This entry searches 15 crystals that contain aluminium for one with a Debye temperature of 450 K, within 30 K. Each candidate is calculated in turn with PET-OMat-S in UPET 0.3.1.

From earlier calculations, the candidates have the following values of mean nearest-neighbour distance.

```
candidate             mean nearest-neighbour distance (Å)
Y6ScAlN8 (C2/m)                                     2.357
Al5GaN6 (R3)                                        1.906
Sc3AlIn2N6 (Cm)                                     2.188
Al6InSb7 (R3m)                                      2.705
Al5Sb2As2P (R3m)                                    2.508
Al2Co (antifluorite)                                2.450
Sc5Al2N7 (R-3m)                                     2.190
Ti2Al5Ag (P2)                                       2.772
Li2AlInSeS3 (P1)                                    2.365
Al8Ni5Cu2Rh (Cmmm)                                  2.517
AlCdSbSe (R3m)                                      2.579
Al3In2As5 (R3m)                                     2.515
Al2Ni2Ag (R-3m)                                     2.509
Al2GaIn2Sb5 (Cm)                                    2.730
La2AlGaNi8 (P-6m2)                                  2.526
```

Earlier results for crystals that contain aluminium show that those with a larger mean nearest-neighbour distance mostly have a lower Debye temperature, which helps guide the choice. The first crystal calculated is Al3In2As5. Its Debye temperature is 303 K. That is too low, so the next candidate has a smaller mean nearest-neighbour distance: Y6ScAlN8, with 2.357 Å. It gives 603 K. The last two results, joined by a straight line, suggest a mean nearest-neighbour distance of about 2.438 Å. Next is therefore Al2Co, at 2.450 Å, the nearest remaining candidate, giving 442 K. That is close enough to 450 K, which makes this the crystal the search was after.